### Identifying a crystal with a prescribed surface energy among films that contain tin

To find a crystal among 11 films that contain tin whose surface energy equals 1.41 J/m² within 0.03 J/m², we calculated the surface energy candidate by candidate using MACE-MPA-0 in MACE.

The following table gives, for each candidate, the mean nearest-neighbour distance known from earlier calculations.

\begin{tabular}{lrrr}
\hline
candidate & crystal structure & film & mean nearest-neighbour distance (Å) \\
\hline
SnPb4Te3S2(11-20) & R-3m & 8.8 Å & 2.888 \\
ZnSnTeC(11-20) & R3m & 3.8 Å & 2.163 \\
CdSnTe2(11-20) & R-3m & 4.5 Å & 2.890 \\
Ba2SnO4(001) & I4/mmm & 13.3 Å & 2.286 \\
Sn3TeSeS(11-20) & P3m1 & 6.4 Å & 2.727 \\
AuSn4(001) & Ccce & 9.8 Å & 2.817 \\
MgSnAs2(11-20) & R3m & 4.3 Å & 2.593 \\
SnO2(001) & Pbcn & 7.9 Å & 2.043 \\
BaSn(001) & Cmcm & 18.9 Å & 3.297 \\
Li2SnN2(10-11) & P-3m1 & 5.0 Å & 2.108 \\
Ni3Sn3Bi(010) & Cm & 6.1 Å & 2.597 \\
\hline
\end{tabular}

Earlier results for films that contain tin link a larger mean nearest-neighbour distance to a lower surface energy in most cases, and this tendency served as a guide in choosing among them.

The search started with Ni3Sn3Bi(010), whose surface energy comes out as 0.87 J/m². This is below the target, so we turned to a crystal with a smaller mean nearest-neighbour distance, namely SnO2(001) (2.043 Å), which gives 1.40 J/m². Its value matches the target of 1.41 J/m² within the tolerance, so this is the crystal that was sought.